At which thickness of a film with (110) faces does the minimum direct gap of AlN (rock salt) reach 2.320 eV, within 0.060 eV? We answer this with HSE06 calculations in VASP 6.6.1. Before these calculations, the structures had been relaxed with r2SCAN, which is not the method used for the values here. Our choice is restricted to 4.3, 10, 15.7 and 21.5 Å, because these are the only settings at which a run can be done.

The starting run at 15.7 Å comes out at 2.476 eV.

Since the result is too high and one run gives no direction, we add a run at 10 Å. It gives 2.333 eV. Since this lies within the tolerance, we stop here.